Calculations at the PBEsol level in GPAW were used to locate the pressure at which Ga2TeS2 (I4_1md) attains a maximum zone-centre phonon frequency without LO shift of 403.4 cm⁻¹, to within 2.0 cm⁻¹. Runs can be carried out only at 0, 1, 2 and 4 GPa, with no intermediate settings.

We began at 1 GPa, which yields 395.7 cm⁻¹. Being too low, this value called for a second run to establish the direction, and at 2 GPa we find 404.2 cm⁻¹. With this result inside the tolerance, the search stops, having taken two runs in total. Interpolated between the runs, the setting giving precisely 403.4 cm⁻¹ lies at about 1.91 GPa.